Which of 10 crystals of four elements has a density of 4.0 g/cm³, within 0.2 g/cm³? We calculate the density for one candidate at a time with SevenNet-0 in SevenNet.

The candidates and their known mean atomic mass are as follows.

```
candidate   structure  mean atomic mass (u)
NaLiNb2Se6        R32                  69.0
ZnAlFe2Co4     P4/mmm                  55.0
Ca3BPO3      P6_3/mmc                  26.3
MnNiRhSn        F-43m                  83.8
Zr2HfTiO8        Pmm2                  44.7
NaLiTa2O6        Pmm2                  48.8
Sc2GaInO6         R32                  37.0
Sr2HfTiO6        Pmm2                  49.8
LuScNb2O8          P2                  44.5
Sc4ZrHfO10       Amm2                  38.1
```

A guide for crystals of four elements: when the mean atomic mass is higher, the density is mostly higher. Earlier results show this.

Sr2HfTiO6 is tried first. Its density is 6.2 g/cm³. This lies above the target. We move to a lower mean atomic mass and pick Ca3BPO3 (26.3 u). It gives 2.6 g/cm³. With a straight line through the last two results, we expect the target near a mean atomic mass of 35.4 u. We take Sc2GaInO6 (37.0 u) and get 5.2 g/cm³. This search found nothing. The target was 4.0 g/cm³. Read with the search rule, the results so far put the mean atomic mass of the wanted crystal between 26.3 u and 37.0 u. No remaining candidate has a mean atomic mass in that range. The nearest result was 5.2 g/cm³, for Sc2GaInO6.